This search covers 14 crystals that contain hafnium. The goal is an entropy at 298 K of 23 J/(K·mol of atoms), within 1 J/(K·mol of atoms). Candidates are calculated one at a time with PBEsol in Quantum ESPRESSO 7.5. The table below lists the candidates with their known mean atomic mass.

| candidate | structure | mean atomic mass (u) |
|---|---|---|
| HfAlCu2 | Heusler | 83.14 |
| HfSe2 | P2_1/c | 112.14 |
| HfNbC2 | P4/mmm | 73.85 |
| HfO2 | P2_1/c | 70.16 |
| HfTiH4 | P4/mmm | 38.40 |
| ZrHfGe2O8 | I-4 | 45.25 |
| HfOs | CsCl type | 184.36 |
| HfTi3H8 | I4/mmm | 27.51 |
| Hf2Hg | I4/mmm | 185.86 |
| HfAlB4 | Pmmm | 41.45 |
| ZrHfSi2O8 | I-4m2 | 37.82 |
| HfSO | P2_13 | 75.52 |
| HfO2 | rutile | 70.16 |
| Hf2VB6 | R-3m | 52.53 |

Earlier data on crystals that contain hafnium help here. In these, the entropy at 298 K is mostly higher where the mean atomic mass is higher. This tells us which candidate to try.

First comes Hf2Hg. The calculated entropy at 298 K is 46 J/(K·mol of atoms).

The result is above the target. The next candidate should have a lower mean atomic mass. We take HfAlCu2, whose mean atomic mass is 83.14 u. It gives 34 J/(K·mol of atoms).

Too high. We move to a lower mean atomic mass and choose ZrHfSi2O8 (37.82 u). The result is 15 J/(K·mol of atoms).

The last two results give a linear estimate. The target should lie at a mean atomic mass of about 56.90 u. Among those left, Hf2VB6 is closest at 52.53 u. It yields 13 J/(K·mol of atoms).

The result for Hf2VB6 moved away from the target. This goes against the rule of thumb. So the mean atomic mass is not all that counts. We continue the search. We are below the target. Next is HfSO, with a higher mean atomic mass of 75.52 u. Its result is 23 J/(K·mol of atoms).

This is the crystal we were looking for. The search stops here.